Which share of La replaced by Mg brings the density of LaIn3 (Cu3Au type) to 6.42 g/cm³, within 0.06 g/cm³, can be answered with PBE calculations in the unnamed code, and that is what was done here. The calculations can only be done at 0, 33.3, 66.7 and 100 %, not at values in between.

The search begins at 0 %, which gives 7.27 g/cm³.
The first run used the setting at the very end of the range, and its result was too high, so the search continued with the settings on the only side left, beginning with 66.7 %. It gave 6.40 g/cm³.
That is within the tolerance of the target, so the search stops here.